Using SevenNet-l3i5 in SevenNet, we looked for the biaxial strain in the (001) plane at which the density of Ba2SrTi3O9 (Amm2) equals 5.552 g/cm³ to within 0.006 g/cm³. The settings open to us are -1.5, -1, -0.5 and 0 %, and no runs are possible in between.

The first run, at 0 %, gives 5.475 g/cm³. Our current value is too low. Physics points the way here: stretching a crystal usually lowers its density. Following that, we moved to −0.5 % and obtained 5.514 g/cm³. From a straight line through the previous two points, the target should lie at roughly −0.99 %. Running at the nearest setting, −1 %, gives 5.553 g/cm³. With that, the result sits within the tolerance of the target, and the search closes after three runs.